Finding the biaxial strain in the (0001) plane that gives BP (P6_3/mmc) the band gap we want

At which biaxial strain in the (0001) plane does BP (P6_3/mmc) reach a band gap of 0.854 eV, within 0.006 eV? I worked this out with r2SCAN+rVV10 calculations in VASP 6.6.1. Runs are possible at -1.5, -0.75, 0, +0.75 and +1.5 % and at no setting in between.

The first run, at 0 %, gave 0.828 eV. Too low, but with only one run I couldn't tell which way to move. A second run at -0.75 % gave 0.798 eV. A straight line through the last two runs reaches the target at about +0.65 %. The nearest setting available is +0.75 %, which gave 0.854 eV. This lands close enough to the target of 0.854 eV, and the search ended after three runs.